The task is to find the pressure at which Ge5C7 (P3m1) has a lattice parameter c of 18.18 Å, to within 0.01 Å. Each run uses r2SCAN+rVV10 in the unnamed plane-wave code. Runs can only be done at 0, 1, 2 and 4 GPa. Nothing in between is available.

We start at 0 GPa and obtain 18.30 Å. We know that pressure usually shortens the lattice parameters. With the value so far too high, the next setting to try is 2 GPa. It gives 18.17 Å. The target of 18.18 Å is met within the tolerance, and the search finishes after two runs. Between the runs, interpolation gives about 1.85 GPa as the point of exactly 18.18 Å.